Effective hole mass of WMoS4 (C2/m) as a function of biaxial strain in the (100) plane

The aim is to find the biaxial strain in the (100) plane at which the effective hole mass of WMoS4 (C2/m) equals 0.678 mₑ to within 0.005 mₑ. Calculations were performed with PBE+D3(BJ) in VASP. Within this data set, the setting takes the values -1, -0.5, 0, +0.5 and +1 % only.

Starting at −0.5 %, the calculation gives 0.710 mₑ. The value is too high. To determine the direction of change, a second run at −1 % was made, which gives 0.736 mₑ. A linear estimate based on the last two runs gives about +0.12 %. Of the available settings, 0 % is closest. It yields 0.681 mₑ. With this result inside the tolerance, the search is complete. It required three runs.

The following table lists all runs in chronological order.

| strain (%) | hole mass (mₑ) |
|---|---|
| −0.5 | 0.710 |
| −1 | 0.736 |
| 0 | 0.681 |